We have 10 crystals of three elements and want one with a minimum direct gap of 0.44 eV, give or take 0.07 eV. Each candidate gets its own PW91 calculation in ABINIT.

The table below shows the formation energy of every candidate, taken from earlier calculations.

| candidate | structure | formation energy (eV/atom) |
|---|---|---|
| NbAlO4 | P-4m2 | −2.66 |
| PbTiO3 | P4mm | −2.36 |
| Zn2TeSe | P3m1 | −0.57 |
| KCuCl2 | P4/mmm | −0.93 |
| Zn2TeSe | P-4m2 | −0.58 |
| NaCuCl2 | P4/mmm | −1.02 |
| Na3SI | Pm-3m | −1.19 |
| ScNbO4 | P-4m2 | −2.98 |
| Na3SI | R3m | −1.19 |
| PbTiO3 | cubic perovskite | −2.32 |

For crystals of three elements, earlier results link the two properties in opposite directions: where the formation energy is higher, the minimum direct gap is mostly smaller. That pattern steers the search.

1. PbTiO3 (P4mm) goes first, with a minimum direct gap of 2.89 eV.
2. Since the value lies above the target, we choose Zn2TeSe (P3m1) for its higher formation energy, −0.57 eV/atom. Its result is 0.42 eV.

The result meets the target of 0.44 eV, so this crystal is the answer.